The task is to find the pressure at which Rb2O (antifluorite) has a band gap of 3.65 eV, to within 0.01 eV. The calculations use evGW@r2SCAN in VASP. Keep in mind that the structures were not relaxed with the same method: the relaxation was done with HSE06. We can only run the calculation at the following settings: 0, 0.5, 1, 1.5 and 2 GPa.

The starting run at 0 GPa comes out at 3.53 eV.
The first run used a setting at one end of the range, and its value came out too low. That leaves only settings on one side, so the next run uses 0.5 GPa, which gives 3.59 eV.
From the last two runs, a straight line suggests 1.00 GPa. We take the nearest available setting, 1 GPa, and obtain 3.65 eV.
Since this lies within the tolerance, we stop here.